The aim is to find the biaxial strain in the (001) plane that brings the in-plane stress of Ge7SnSe6S2 (Pm) to -0.9 GPa, within 0.2 GPa. Each run is a rev-vdW-DF2 calculation in VASP. For reference, the available settings are -1.6, -0.8, +0.8 and +1.6 %, and no others.

Starting at +1.6 %, the calculation gives 1.4 GPa.

It is known that more stretching needs more tensile stress. With the current value too high, the next setting to try is +0.8 %, which yields 0.7 GPa.

From the last two runs, a linear estimate gives roughly -1.03 %. The next run is at -0.8 %, the nearest available setting, with a result of -0.8 GPa.

The result meets the target within the tolerance, which ends the search after three runs.